# Finding a crystal with a chosen band gap among crystals that contain magnesium

Among 12 crystals that contain magnesium, one with a band gap of 3.274 eV is sought. The tolerance is 0.200 eV. Calculations run one by one with VASP and PBE. The table below lists one value per candidate. That value is the formation energy, taken from earlier calculations.

| candidate | formation energy (eV/atom) |
|---|---|
| Mg3ZnO4 (Pm-3m) | −2.3744 |
| Mg4ZnCdO6 (Cm) | −1.8459 |
| MgAg2SiS4 (Pmn2_1) | −0.6543 |
| MgCd3HgTe5 (Imm2) | −0.4780 |
| BaMgF4 (R-3m) | −3.4736 |
| Mg2CrO4 (I4/mmm) | −2.0337 |
| MgIrAs2 (R3m) | −0.0108 |
| CaMgH4 (P2_1/m) | −0.3470 |
| MgZn3Si2Sn2N8 (C2) | −0.4429 |
| MgSnO2 (Cm) | −1.8135 |
| MgZnF4 (I4_1/a) | −2.8352 |
| Mg3TeSeS (Imm2) | −1.1517 |

The choice of candidate follows a rule for crystals that contain magnesium. In earlier results, a higher formation energy mostly came with a smaller band gap.

First, MgCd3HgTe5 is calculated. It gives 0.502 eV.

The value is too low. The search moves to a lower formation energy. For Mg3ZnO4, with −2.3744 eV/atom, the result is 2.119 eV.

This is below the target. The next candidate should have a lower formation energy. The choice is MgZnF4 (−2.8352 eV/atom), which gives 4.619 eV.

The search ends without a match. The results so far and the rule that guided the search place the wanted formation energy between −2.8352 eV/atom and −2.3744 eV/atom. No untried candidate has a formation energy in that range. The closest result was that of Mg3ZnO4, at 2.119 eV.